Here the search runs over crystals, not settings: 12 crystals of three elements, each calculated in turn with PBE in GPAW, until one has an effective electron mass of 0.59 mₑ within 0.01 mₑ. The crystal structures were relaxed beforehand with another method, PBE+D3(BJ).

Here is the minimum direct gap of each candidate, as found in earlier calculations.

| candidate | structure | minimum direct gap (eV) |
|---|---|---|
| LiBiO2 | P4mm | 1.625 |
| W4Se7S | P3m1 | 1.092 |
| Sn4Se5S3 | Cm | 0.885 |
| ScTaCl8 | P2 | 2.113 |
| Sn3Se4S2 | C2/m | 0.840 |
| WMoS4 | P-6m2 | 1.528 |
| MoTeSe | P6_3mc | 1.284 |
| PtSnS4 | P3m1 | 1.439 |
| ScGaO3 | P3m1 | 1.761 |
| ZrPtS4 | P2/m | 0.796 |
| Mo2TeSe3 | P3m1 | 1.079 |
| LiH2N | P4_2/ncm | 3.521 |

Among crystals of three elements, a larger minimum direct gap mostly goes with a larger effective electron mass, according to earlier results. This helps us choose.

Starting with Sn3Se4S2, we get an effective electron mass of 0.30 mₑ. Since the value is too low, the next candidate has a larger minimum direct gap: W4Se7S with 1.092 eV, giving 0.50 mₑ. From the last two results, a linear estimate gives a minimum direct gap of about 1.205 eV. We take MoTeSe, the nearest remaining crystal at 1.284 eV, and get 0.49 mₑ. Against the rule of thumb, MoTeSe took us away from the target. The minimum direct gap alone does not decide the result, so the search goes on. Since the value is too low, the next candidate has a larger minimum direct gap: WMoS4 with 1.528 eV, giving 0.56 mₑ. Fitting a straight line to the last two points suggests a minimum direct gap of about 1.633 eV. The candidate closest to that is LiBiO2 (1.625 eV): 0.59 mₑ. That matches 0.59 mₑ closely enough, and we have found our crystal.